**Which biaxial strain in the (10-10) plane gives the wanted mean nearest-neighbour distance for Li4NCl (R-3m)**

The mean nearest-neighbour distance of Li4NCl (R-3m) should come to 2.075 Å, within 0.001 Å. The question is which biaxial strain in the (10-10) plane achieves this. Runs with PBEsol in VASP 6.6.1 are used to find out. The search is limited to -1.5, 0, +1.5 and +3 %. Runs cannot be made at any other setting.

First run: at -1.5 %, the value is 2.048 Å. So far the result is too low. Since stretching a crystal usually moves its atoms apart, the search moves to +1.5 %. That run gives 2.071 Å.

The last step went the right way. It did not go far enough. The next run is at +3 %. It gives 2.075 Å. That is close enough to 2.075 Å. No further runs are needed.